**Maximum atomic spin moment among crystals of three elements**

Which of 13 crystals of three elements has a maximum atomic spin moment of 6.81 μB, within 0.30 μB? Candidates are calculated one after another with LDA in Elk. All structures were first relaxed with PBEsol. From earlier calculations, the density of states near the Fermi level of every candidate is already known:

```
candidate     structure  DOS within 0.2 eV of the Fermi level (states/eV per atom)
LiGdAg2          P4/mmm                                                       0.85
InFe3C            Pm-3m                                                       1.54
GaFe2Au         Heusler                                                       1.01
EuCd2P2           P-3m1                                                       0.21
AgPd2Ru         Heusler                                                       1.21
NaVSe2             R-3m                                                       1.11
VNiSi      half-Heusler                                                       1.39
TiNbO4            I-4m2                                                       0.69
Pr2SO2            P-3m1                                                       3.80
MnNiSb     half-Heusler                                                       0.27
GaFeCo2         Heusler                                                       0.38
BaMn2As2         I4/mmm                                                       0.37
NaVS2              R-3m                                                       1.09
```

Earlier results for crystals of three elements show that those with a higher density of states near the Fermi level mostly have a smaller maximum atomic spin moment. This guides the choice among the candidates.

The first candidate is VNiSi, with a maximum atomic spin moment of 0.62 μB. With the result too low, EuCd2P2 is chosen for its lower density of states near the Fermi level of 0.21 states/eV per atom. It returns 6.70 μB. The answer is EuCd2P2, whose result of 6.70 μB meets the target after two runs.